Out of 9 films that contain sulfur, I want one whose electron affinity comes to 2.940 eV within 0.060 eV. The calculations use r2SCAN in the unnamed plane-wave code, and I do them for one candidate at a time.

From earlier calculations I already have the band gap of every candidate. They are listed here.

<table>
<tr><th>candidate</th><th>crystal structure</th><th>film</th><th>band gap (eV)</th></tr>
<tr><td>Zn4SeS3(11-20)</td><td>P3m1</td><td>3.8 Å</td><td>3.5</td></tr>
<tr><td>Sc2TeS2(010)</td><td>Immm</td><td>5.1 Å</td><td>2.0</td></tr>
<tr><td>Ag2S(100)</td><td>P4_32_12</td><td>4.5 Å</td><td>0.8</td></tr>
<tr><td>CdHgS2(100)</td><td>Pna2_1</td><td>14.3 Å</td><td>1.2</td></tr>
<tr><td>Sr4Ca6S5F10(11-20)</td><td>–</td><td>10 Å, Sr at the surface</td><td>3.2</td></tr>
<tr><td>Cd2SeS(110)</td><td>I-42d</td><td>4.2 Å</td><td>2.4</td></tr>
<tr><td>BeAg2SnS4(100)</td><td>I-4</td><td>5.6 Å</td><td>2.3</td></tr>
<tr><td>PbS(001)</td><td>rock salt</td><td>11.8 Å</td><td>1.8</td></tr>
<tr><td>BaLi2GeS4(100)</td><td>I-42m</td><td>6.7 Å</td><td>3.1</td></tr>
</table>

Earlier results for films that contain sulfur show that those with a larger band gap mostly have a smaller electron affinity. This relation guides the choice among the candidates.

For Cd2SeS(110), the first candidate, I get 3.709 eV.

That is too high, so the next candidate should have a larger band gap. I chose BaLi2GeS4(100), whose band gap is 3.1 eV. It gives 3.248 eV.

Since the result is above the target, I picked a crystal with a larger band gap: Zn4SeS3(11-20), at 3.5 eV. It gives 2.928 eV.

This crystal meets the criterion, so I stopped after three runs.